The task is to find which of 12 crystals that contain chlorine has a band gap of 0.736 eV, within 0.100 eV. Single-candidate runs with PBE+D3(BJ) in VASP are used. Earlier calculations give the following values of the formation energy for the candidates.

| candidate | structure | formation energy (eV/atom) |
|---|---|---|
| SnCl4 | P2/c | −1.0233 |
| NbInP2Cl2 | P2/m | −0.2960 |
| SiGeBi2Cl2 | Pmm2 | 0.0187 |
| ZrHfCl8 | P-1 | −1.9345 |
| Zn2NCl | P3m1 | −0.3028 |
| Zn2PCl | P3m1 | −0.4213 |
| Mg2ZnCl6 | C2/m | −1.7236 |
| Sc2PBrCl2 | P2/m | −1.5408 |
| ZrHfCl8 | P2 | −1.9345 |
| HgICl | P-4m2 | −0.5927 |
| TaSbCl8 | P2/m | −1.1441 |
| AlInPCl | R3m | −0.5494 |

For crystals that contain chlorine, earlier results indicate that the band gap is mostly smaller when the formation energy is higher. This is used to select candidates.

Starting with Sc2PBrCl2 gives 1.324 eV.

The result is too high. TaSbCl8, with a higher formation energy of −1.1441 eV/atom, follows and gives 0.669 eV.

With a deviation from 0.736 eV inside the tolerance, this crystal is the one sought.